Candidates are taken from 12 crystals that contain tellurium and calculated one by one with UPET at the PET-OMat-S level, until one has a lattice thermal conductivity at 300 K within 0.30 W/(m K) of 4.05 W/(m K).

Mean atomic mass of the candidates, known in advance:

| candidate | structure | mean atomic mass (u) |
|---|---|---|
| Cd2TeSe | P-4m2 | 108 |
| Ba2MgTeO6 | Fm-3m | 52 |
| Cd3HgTe2Se2 | P3m1 | 119 |
| Zn5Te4Se | R3m | 92 |
| Cd5HgTe4Se2 | P3m1 | 119 |
| Al4CdAs4Te | R3m | 65 |
| Cd4TeSe3 | P-43m | 102 |
| ZnCd5Te4Se2 | P3m1 | 108 |
| Mg3ZnTe4 | P-43m | 81 |
| Cd3TeS2 | I-4m2 | 88 |
| MgCdTe2 | Pmc2_1 | 98 |
| Cd3Te2S | P3m1 | 104 |

Trend used for selection, valid for crystals that contain tellurium: a higher mean atomic mass usually goes with a lower lattice thermal conductivity at 300 K, according to earlier results. For Cd3Te2S, the first candidate, the calculation gives 2.96 W/(m K). This is too low, so a crystal with a lower mean atomic mass is next: MgCdTe2, with 98 u. It gives 4.23 W/(m K). With 4.23 W/(m K), MgCdTe2 meets the target of 4.05 W/(m K) after two runs.